Which share of Te replaced by S gives Al2TeSe (single layer) a band gap of 1.50 eV, within 0.02 eV? We address this with PBEsol+D3(BJ) calculations in PySCF 2.15.1. All structures had been relaxed with PBEsol before these calculations. Calculations are available only at 0, 33.3, 66.7 and 100 %.

The initial setting is 33.3 %. It yields 1.90 eV.
The first value is too high. To learn which way to move, we run at 100 %. This gives 1.96 eV.
The step moved the value away from the target. A run at 0 %, on the opposite side, returns 1.50 eV.
This is within the tolerance, so no further run is needed.